The target is a density of 4.571 g/cm³, with a tolerance of 0.200 g/cm³, among 12 crystals of space group Immm. Each candidate is calculated in turn with PBE in the unnamed code. The mean atomic mass is already known for every candidate and is listed below.

```
candidate  mean atomic mass (u)
B3As5                      50.9
Ba                        137.3
Be2Sb                      46.6
MgH2                        8.8
InSbTe3                   123.9
ScInTeSe                   91.6
SnO2                       50.2
Hf2B2O                     78.9
CaAlO                      27.7
AlH3                        7.5
ZnS                        48.7
Si2N                       23.4
```

For crystals of space group Immm, earlier results suggest that the density is mostly higher where the mean atomic mass is higher. Candidates are chosen with this in mind.

1. The first candidate is Si2N, and its density comes out as 2.077 g/cm³.
2. With the result too low, SnO2 follows, having a higher mean atomic mass of 50.2 u. It gives 7.355 g/cm³.
3. A linear estimate from the last two results gives a mean atomic mass of about 36.1 u. With 27.7 u, CaAlO is the closest of the remaining crystals, and it yields 2.077 g/cm³.
4. Drawing a straight line through the last two points, the target lies near a mean atomic mass of 38.3 u. The closest candidate left is Be2Sb, at 46.6 u, with a result of 4.693 g/cm³.

With this result, the search has found its crystal.